Searching films with (001) faces for a given ionisation energy

Problem: from 15 films with (001) faces, find a crystal with an ionisation energy of 7.722 eV (tolerance 0.200 eV). The ionisation energy is computed with LAK in VASP for one candidate at a time. Before these calculations, the structures had been relaxed with a different method, PBEsol.

For each candidate, the table lists the band gap obtained in earlier calculations.

| candidate | crystal structure | film | band gap (eV) |
|---|---|---|---|
| PbTe(001) | rock salt | 6.4 Å | 1.64 |
| SrCO3(001) | Pnma | 4.2 Å | 4.38 |
| BiAsO4(001) | I4_1/a | 8.7 Å | 3.38 |
| Ge2SnO6(001) | C2/c | 8.0 Å | 1.64 |
| Sr3Zn2S5(001) | – | 15 Å, Zn at the surface | 0.81 |
| AlGaCu2O4(001) | Pnnm | 7.3 Å | 1.25 |
| HfO2(001) | P2_1/c | 10.3 Å | 4.21 |
| ScInN2(001) | I4_1/amd | 9.1 Å | 0.72 |
| SnF2(001) | P4_12_12 | 10.2 Å | 3.15 |
| ScAlN2(001) | I4_1/amd | 4.2 Å | 1.42 |
| Sc2AlN3(001) | Immm | 18.3 Å | 1.12 |
| GeSnO4(001) | – | 8 Å, O at the surface | 1.60 |
| BaSeS3(001) | P2_1/m | 13.6 Å | 1.61 |
| MgWO4(001) | P2/c | 4.9 Å | 5.01 |
| CdS(001) | rock salt | 5.4 Å | 1.62 |

Among films with (001) faces, earlier results show a common trend: the larger the band gap, the higher the ionisation energy, in most cases. This trend directs the search. The search begins with CdS(001), and the result is 5.628 eV. A candidate with a larger band gap should bring the value up. The next one is BiAsO4(001), whose band gap is 3.38 eV, and it gives 7.615 eV. This matches the target of 7.722 eV within the tolerance. The crystal sought has been found.